**Matching a set Fermi velocity within a group of crystals of space group P4/mmm**

Calculations with PW91 in SIESTA 5.4.2 search 12 crystals of space group P4/mmm for a Fermi velocity of 3.4 ×10⁵ m/s, within 0.3 ×10⁵ m/s. One candidate is calculated at a time. Earlier calculations provide the volume per atom of all candidates. They are collected in the table below.

| candidate | volume per atom (Å³) |
|---|---|
| NiW | 13.443 |
| CuIr | 13.469 |
| NiCu | 11.284 |
| TiAl2Rh | 15.103 |
| TiAl2Ag | 16.399 |
| TiGa | 15.820 |
| Ta2PtW | 16.988 |
| ZnPd | 14.309 |
| PtWMo2 | 15.729 |
| HfCrFe2 | 13.188 |
| LuIn2Si | 22.171 |
| InCu | 17.979 |

In crystals of space group P4/mmm, the volume per atom and the Fermi velocity mostly rise together, as earlier results show. Those with a larger volume per atom thus tend to have a higher Fermi velocity. This guided the search.

The search starts with TiGa. The result is 4.2 ×10⁵ m/s. This lies above the target. A smaller volume per atom is needed. TiAl2Rh has 15.103 Å³ and gives 3.6 ×10⁵ m/s. This crystal is therefore the one sought.